Here is the question. Which of these 10 crystals that contain aluminium has a Young's modulus of 76.1 GPa, within 10.0 GPa? We calculate the Young's modulus one candidate at a time, with PBE in VASP.

The table below lists the volume per atom for each candidate. These values come from earlier calculations.

```
candidate           volume per atom (Å³)
AlCo2Mo (P4/mmm)                  12.241
SrHfAl2O6 (P4/mmm)                10.220
Al5GaN6 (R3)                      10.818
Al4PN3 (Pm)                       12.720
Sc2AlN3 (I-4m2)                   13.252
AlIn2SbAs2 (I-4m2)                29.470
AlGa2P2N (Cm)                     17.290
Sc2AlInN4 (P2/m)                  11.201
BaHfAl2O6 (P4/mmm)                10.653
Zn2AlNi3 (P4/mmm)                 12.138
```

Earlier results give us a hint for crystals that contain aluminium. Those with a larger volume per atom mostly have a lower Young's modulus. We let this guide the choice.

Take SrHfAl2O6 first. It gives 321.4 GPa. Above target. We go to AlIn2SbAs2, with its larger volume per atom of 29.470 Å³, and get 65.0 GPa. We fell short. So we pick AlGa2P2N, which has a smaller volume per atom of 17.290 Å³. The result is 147.2 GPa. Here is where the search ends. The results so far, together with the rule we searched by, put the wanted crystal at a volume per atom between 17.290 Å³ and 29.470 Å³. None of the untried candidates falls in that window. The closest we got was AlIn2SbAs2, at 65.0 GPa. That took three runs in total.